A search over crystals with the Heusler structure that contain indium for a given elastic constant C11

Which of these 13 crystals with the Heusler structure that contain indium has an elastic constant C11 of 31.4 GPa, within 4.0 GPa? To find out, I calculate the elastic constant C11 for one candidate at a time with PET-MAD-S 1.6 in UPET. Earlier calculations give the volume per atom for every candidate, as follows:

```
candidate  volume per atom (Å³)
LiIn2Rh                    16.8
PaInRu2                    18.1
LiIn2Pd                    17.6
LiInAg2                    17.9
SrLa2In                    33.3
InCuAu2                    16.9
LiIn2Ru                    16.9
LiIn2Pt                    17.5
Li2AlIn                    17.3
Sr2LaIn                    36.2
LiIn2Bi                    26.6
LiIn2Ge                    21.8
LiIn2Ir                    17.0
```

In earlier results for crystals with the Heusler structure that contain indium, the ones with a larger volume per atom were mostly the ones whose elastic constant C11 was lower, and that guided the order of the search. The first calculation, for LiIn2Ir, gave 129.9 GPa. The result lies above the target. The next candidate was LiIn2Bi, with a larger volume per atom of 26.6 Å³, and it gave 18.1 GPa. Too low, so the search moved to a smaller volume per atom. The next candidate, LiIn2Ge with 21.8 Å³, gave 32.9 GPa. That matches the target of 31.4 GPa within the tolerance, so this is the crystal I was looking for. It took three runs to find it.